Searching crystals that contain lithium for a target volume per atom

9 crystals that contain lithium are candidates. Target volume per atom: 15.518 Å³, within 0.800 Å³. Each is calculated in turn with r2SCAN+D4 in the unnamed code.

The candidates, with mean atomic mass as already known:

```
candidate      structure  mean atomic mass (u)
Li3Al2GaO6          C2/m                  20.0
RbLiBrCl             R3m                  51.9
LiBiO2              P4mm                  62.0
Li4HN             I4_1/a                   7.1
RbLiBrF              R3m                  47.8
Li2S        antifluorite                  15.3
LiF            rock salt                  13.0
RbLiIBr              R3m                  74.8
LiBeN             P2_1/c                  10.0
```

In earlier results for crystals that contain lithium, the volume per atom is mostly larger when the mean atomic mass is higher. This is used to pick candidates.

Run 1 is Li4HN, with volume per atom at 9.458 Å³. The result is too low, so Li2S follows, its mean atomic mass higher at 15.3 u. Result 15.197 Å³. 15.197 Å³ for Li2S meets the target of 15.518 Å³, after two runs.